Target maximum zone-centre phonon frequency without LO shift of Al4BiSbP2 (Pmm2) and the corresponding strain along [010] under uniaxial stress

The question is at which strain along [010] under uniaxial stress the maximum zone-centre phonon frequency without LO shift of Al4BiSbP2 (Pmm2) comes to 375.8 cm⁻¹, within 0.2 cm⁻¹. It was answered by calculations with PBEsol using VASP 6.6.1. The settings available for the runs are limited to -2.4, -1.2, 0, +1.2 and +2.4 %.

The search was begun at 0 %, where 376.7 cm⁻¹ was obtained. The result exceeds the target. Since one run cannot indicate the direction, a further run was made at +2.4 %, which yielded 375.9 cm⁻¹. This lies within the tolerance, and the search was ended after two runs.